Finding a crystal with a given formation energy among crystals that contain lanthanum

Which of 10 crystals that contain lanthanum has a formation energy of -3.041 eV/atom, within 0.070 eV/atom? To find out, we calculate the formation energy with r2SCAN+rVV10 in the unnamed plane-wave code, one candidate at a time.

To guide the search, we can use the mean atomic mass of each candidate, which is already known and given in the table.

| candidate | mean atomic mass (u) |
|---|---|
| La2MnZnO6 (R-3) | 49 |
| La2HfPbO6 (R-3) | 76 |
| La2ScFeO6 (R-3) | 47 |
| LaLuZr2O7 (Imma) | 55 |
| LaGaBi2O6 (R3) | 72 |
| La2ZrCoO6 (Fm-3m) | 52 |
| LaIr3Pb2 (P6/mmm) | 188 |
| LaNbAlPbO6 (P4/nmm) | 56 |
| LaYGeI2 (P2/m) | 111 |
| La2Si2O7 (Fd-3m) | 41 |

Earlier results for crystals that contain lanthanum show that those with a higher mean atomic mass mostly have a higher formation energy. We used this to guide our choice of candidates.

Our first choice is La2Si2O7, with a calculated formation energy of -3.153 eV/atom. This is too low, so we next take a crystal with a higher mean atomic mass: La2ScFeO6, whose mean atomic mass is 47 u. It gives -3.342 eV/atom. The result for La2ScFeO6 does not fit the rule of thumb, since it lies further from the target than before. More than the mean atomic mass must play a part, so we keep searching. Since we are below the target, we look for a higher mean atomic mass. For LaNbAlPbO6 it is 56 u, and the result is -2.886 eV/atom. A linear estimate from the last two results points to a mean atomic mass of roughly 53 u. Among the crystals not yet calculated, La2ZrCoO6 is nearest at 52 u, and we obtain -3.082 eV/atom. This is the crystal we were looking for, so the search ends here after four runs.